The shortest interatomic distance of WSe2 (Fm-3m) as a function of pressure

The question for WSe2 (Fm-3m) is at which pressure its shortest interatomic distance reaches 2.596 Å, within 0.010 Å. We answer it with PBE calculations in the unnamed plane-wave code. The calculations can only be run at the following settings: -2, -1, 0, 1.8, 4.2, 9, 18, 30, 45 and 60 GPa.

We start at -1 GPa and obtain 2.722 Å. As pressure usually brings the atoms closer together, and the present value is too high, the search moves towards 0 GPa. With this setting we obtain 2.713 Å. From a straight line through the two latest points, the target should lie near 13.0 GPa. The closest setting available, 9 GPa, yields 2.650 Å. A straight line through the last two runs reaches the target at about 16.7 GPa. The nearest setting available is 18 GPa, which gives 2.596 Å. This result is close enough to the target of 2.596 Å, and the search stops after four runs.